The question here is at which biaxial strain in the (0001) plane the volume per atom of MoSiSn (P3_212) reaches 15.710 Å³, within 0.030 Å³. We answer it with r2SCAN+D3(BJ) calculations in the unnamed plane-wave code. The available settings are limited to -3, -2, -1 and 0 %.

At 0 %, the first calculation yields 16.172 Å³. Our current value is too high, and stretching a crystal usually gives it more volume. The search therefore moves to −2 %, which gives 15.731 Å³. The result is close enough to the target, so we are done after two runs.